### Picking a crystal by its defect formation energy: a look at indium vacancies

We are looking for a crystal with a defect formation energy of 8.27 eV, within 0.20 eV, among 11 indium vacancies. The defect formation energy of each candidate is calculated with PET-OMat-S in UPET 0.3.1, one by one. We can start from earlier results, which give the following values of outward shift of the neighbours for the candidates.

| candidate | crystal structure | defect | mean outward shift of neighbours (Å) |
|---|---|---|---|
| GaInSb2 | P-4m2 | In vacancy, cell of 31 atoms | -0.4 |
| Ga2In3As2P3 | R3m | In vacancy (next to 4 P), cell of 29 atoms | -0.2 |
| ScTaInC | P-6m2 | In vacancy (next to 6 In and 6 Ta), cell of 31 atoms | 0.0 |
| Al2GaInO6 | R3 | In vacancy, cell of 39 atoms | 0.1 |
| Sc2AlIn2N5 | C2/m | In vacancy, cell of 29 atoms | 0.1 |
| InAlSb2 | Pmn2_1 | In vacancy, cell of 31 atoms | -0.4 |
| In2CdO4 | spinel | In vacancy, cell of 27 atoms | 0.3 |
| AlIn3As3P | P3m1 | In vacancy (site 1 of 3), cell of 31 atoms | -0.2 |
| LiInSnO4 | Pmc2_1 | In vacancy, cell of 27 atoms | 0.2 |
| Sc3AlIn2N6 | P3m1 | In vacancy (site 2 of 2), cell of 35 atoms | 0.2 |
| In3SbAsP | Cm | In vacancy (next to 2 As, 1 P and 1 Sb), cell of 35 atoms | -0.4 |

Among indium vacancies, a larger outward shift of the neighbours has mostly gone together with a higher defect formation energy in earlier results. That helps decide which candidate to try.

First up is the In vacancy in Al2GaInO6, and its defect formation energy is 7.30 eV. That falls short of the target, which points to a larger outward shift of the neighbours. The choice is the In vacancy in Sc3AlIn2N6, with an outward shift of the neighbours of 0.2 Å, and it comes out at 6.12 eV. The result for the In vacancy in Sc3AlIn2N6 moved away from the target, against the rule of thumb, so the outward shift of the neighbours is not all that counts. The search goes on. Since the value falls short, we look for a larger outward shift of the neighbours and choose the In vacancy in In2CdO4, with 0.3 Å. Its result is 8.23 eV. So this is the crystal we set out to find, and it took three runs to get there.